### Search among crystals that contain nitrogen for a target density

This search looked for a density of 13.05 g/cm³, within 0.40 g/cm³, among 11 crystals that contain nitrogen. The density was computed candidate by candidate with PBEsol in VASP.

The candidates and their known mean atomic masses are listed below.

```
candidate,mean atomic mass (u)
HfSi3CN3 (P4mm),39.6
Fe4Co4N (I4/mmm),52.6
Nb6WC2N5 (P3m1),59.7
HfIn3N4 (Pm-3m),72.4
ZrW2N3 (P-3m1),83.5
SiC5N8 (R-3m),14.3
TaW2CN2 (P3m1),98.1
Nb2Si2CN (P4mm),44.7
Zr4CrN5 (I4/m),48.7
Al5Ga3In2N10 (Pm),35.7
Ca2CdC3N6 (C2/m),26.1
```

The search drew on earlier results for crystals that contain nitrogen, in which a higher mean atomic mass mostly coincided with a higher density.

1. For Al5Ga3In2N10, the first candidate, the result was 6.25 g/cm³.
2. Too low. A higher mean atomic mass was sought, and ZrW2N3, at 83.5 u, gave 13.14 g/cm³.

This crystal met the target, so the search stopped here.